**On the share of In replaced by Al required for a given lattice parameter c in InSe (P6_3/mmc)**

The aim is to find the share of In replaced by Al at which InSe (P6_3/mmc) has a lattice parameter c of 16.8695 Å, to within 0.0200 Å. Calculations were carried out with rev-vdW-DF2 in VASP. Only the following settings can be computed: 0, 12.5, 62.5, 75 and 100 %.

A first calculation at 75 % gives a value of 16.5630 Å. The result lies too low, and one run alone does not indicate the direction of change. A second calculation at 100 % yields 16.4220 Å. According to a straight line through the last two values, the target should be met at roughly 21 %. The run at 12.5 %, the nearest setting available, gives 16.8592 Å. The result is within the tolerance, so no further runs are needed. The search required three runs in total.